The question was at which biaxial strain in the (001) plane the in-plane stress of YScGa4N6 (Cm) reached 3.44 GPa, within 0.60 GPa. It was answered with PBE calculations in VASP 6.6.1. Runs were available for -2.4, -1.2, +1.2 and +2.4 %, and only for these.

A first run was made at -2.4 %. It gave -6.91 GPa. -1.2 % was run next and gave -3.35 GPa. It lay on the side indicated by physics, since more stretching needs more tensile stress and the value so far had been too low. Taking a straight line through the previous two runs, the target lay at about +1.1 %. +1.2 % was the nearest setting available and gave 3.13 GPa. With 3.13 GPa at +1.2 %, the target of 3.44 GPa was met. In total, three runs were made.